Which biaxial strain in the (001) plane gives Sr2ZnN2 (I4/mmm) a density of 4.463 g/cm³? A result within 0.010 g/cm³ counts as a hit. Runs are made with PBE in SIESTA. The runs are limited to -1, 0, +1 and +2 %.

The first setting tried is 0 %. It yields 4.603 g/cm³. The result so far is too high. We know that stretching a crystal usually lowers its density. So the next run uses +1 %. It gives 4.531 g/cm³. The last two runs give a linear estimate of about +1.9 %. The nearest available setting is +2 %. There we get 4.460 g/cm³. This result matches 4.463 g/cm³ within the tolerance. So the search is complete.